Using MACE 0.3.16 with MACE-MPA-0, candidates from 13 crystals of space group Cmc2_1 are calculated one by one until the transverse speed of sound matches 2.1 km/s within 0.1 km/s. From earlier calculations, the volume per atom is already known for each candidate:

| candidate | volume per atom (Å³) |
|---|---|
| Si3SnC2 | 14.617 |
| LaTaTe4 | 32.337 |
| ZrHf3Si4 | 17.152 |
| Al3AsN2 | 13.749 |
| Ti2N2O | 16.856 |
| ScIn2N3 | 15.573 |
| Sc2SiO5 | 11.709 |
| Mg3Ge2O7 | 9.865 |
| Mg3Se2S | 25.872 |
| VMo2N3 | 9.650 |
| MgHg2O3 | 16.116 |
| Mg3TeSe2 | 29.275 |
| Al3PN2 | 13.347 |

For crystals of space group Cmc2_1, the volume per atom and the transverse speed of sound mostly move in opposite directions in earlier results, with a larger volume per atom going with a lower transverse speed of sound. The choice below follows this.

1. First, Mg3Ge2O7 is calculated, giving 4.4 km/s.
2. Too high. A larger volume per atom is needed, so Mg3TeSe2 (29.275 Å³) is next, giving 2.2 km/s.

That is within the tolerance, so this crystal is the answer, found after two runs.